Among 14 crystals of space group P3m1 that contain copper, one with a c-axis Drude plasma energy of 1.62 eV within 0.30 eV is the goal. We compute the c-axis Drude plasma energy candidate by candidate with r2SCAN in the unnamed code. Earlier calculations supply the Fermi velocity for all candidates, and the table below lists them.

```
candidate  mean Fermi velocity (×10⁵ m/s)
AlNiCu                               5.19
Cu2AuSn                              9.40
Ti2CuAg                              1.98
CuPtIrRu                             4.24
GaNiCu                               5.03
AlCuPt2                              6.62
Al2CuRh                              5.92
Ti2AlCu                              2.91
Cu2AgRu                              4.48
Al2CuAg                              8.72
Al2CuAu                              8.90
CuAgRu                               4.12
GaCuAg                              10.27
AlCuIr                               5.99
```

Earlier results for crystals of space group P3m1 that contain copper show that those with a higher Fermi velocity mostly have a higher c-axis Drude plasma energy, and this guides the choice of the next candidate.

For the first candidate, Cu2AuSn, the calculation gives 8.31 eV.

To bring the result down, the next candidate is Ti2CuAg, whose Fermi velocity of 1.98 ×10⁵ m/s is lower. It gives 1.85 eV.

The search therefore ends with this crystal, after two runs.